**What biaxial strain in the (100) plane gives TiTa4WC6 (C2/m) the mean nearest-neighbour distance we want?**

The aim is to find the biaxial strain in the (100) plane that gives TiTa4WC6 (C2/m) a mean nearest-neighbour distance of 2.1847 Å, within 0.0020 Å. This is worked out with a series of calculations using PBE in VASP. The possible settings are -2.4, -1.2, 0, +1.2 and +2.4 %. Runs at other values are not an option.

A first calculation at 0 % yields 2.2063 Å.

With the current value too high, we can use a simple physical fact. Stretching a crystal usually moves its atoms apart. Following this, the search moves to −1.2 % and obtains 2.1952 Å.

Drawing a straight line through the last two results puts the target near −2.3 %. We take −2.4 %, the closest setting on offer, and get 2.1847 Å.

That is within the tolerance, so the search ends here after three runs.